For LiI (rock salt), we search for the thickness of a film with (110) faces that gives an ionisation energy of 5.926 eV, within 0.009 eV. Each run uses PBE in Quantum ESPRESSO 7.5. We pick the answer from 4.3, 8.5, 12.8 and 17 Å, because those are the only settings we can run.

We start at 4.3 Å and get 6.107 eV.

We begin at the edge of the range and get a value that is too high. This leaves one direction open, so we continue with 12.8 Å and obtain 5.928 eV. The result falls within the tolerance, and we stop after two runs.